**Screening crystals with the cubic perovskite structure for a target minimum direct gap**

Using r2SCAN in VASP, candidates from 11 crystals with the cubic perovskite structure are calculated one after another until one has a minimum direct gap of 2.6 eV, within 0.1 eV. Before these calculations, each structure was relaxed with PBEsol. The table gives the known mean atomic mass for every candidate.

\begin{tabular}{lr}
\hline
candidate & mean atomic mass (u) \\
\hline
LiTaO3 & 47.2 \\
MgTiO3 & 24.0 \\
CaZrO3 & 35.9 \\
LiNbO3 & 29.6 \\
TaAgO3 & 67.4 \\
KTaO3 & 53.6 \\
CsPbCl3 & 89.3 \\
CsSnBr3 & 98.3 \\
NaTaO3 & 50.4 \\
KMgF3 & 24.1 \\
SrHfO3 & 62.8 \\
\hline
\end{tabular}

Guide for crystals with the cubic perovskite structure, from earlier results: a higher mean atomic mass mostly comes with a smaller minimum direct gap. The first candidate is NaTaO3. Its minimum direct gap comes out at 3.5 eV. That is too high, so a crystal with a higher mean atomic mass is next: SrHfO3, at 62.8 u. It gives 4.7 eV. This runs against the rule of thumb: SrHfO3 lands further from the target. Mean atomic mass is not the only factor. To lower the result, CsSnBr3 is taken next, with a higher mean atomic mass of 98.3 u. It gives 0.5 eV. On a straight line through the last two points, the target lies near a mean atomic mass of 80.5 u. CsPbCl3 (89.3 u) is nearest and yields 2.3 eV. That is too low, so a crystal with a lower mean atomic mass is next: TaAgO3, at 67.4 u. It gives 2.6 eV. This crystal is the one looked for, found after five runs.